The volume per atom of AlIn3Sb4 (Pm) was to be brought to 35.009 Å³, within 0.030 Å³, by choice of the strain along [100] under uniaxial stress. The runs used PBE in VASP 6.6.1. Only the settings -2, -1, 0, +1 and +2 % were available for the runs.

At 0 %, the first run gave 34.846 Å³. The result up to this point was too low, and stretching a crystal usually gives it more volume. The search therefore went on with +1 %, which gave 35.017 Å³. That met the target of 35.009 Å³ within the tolerance, so the search stopped. Interpolating between the runs gave about +0.95 % for exactly 35.009 Å³.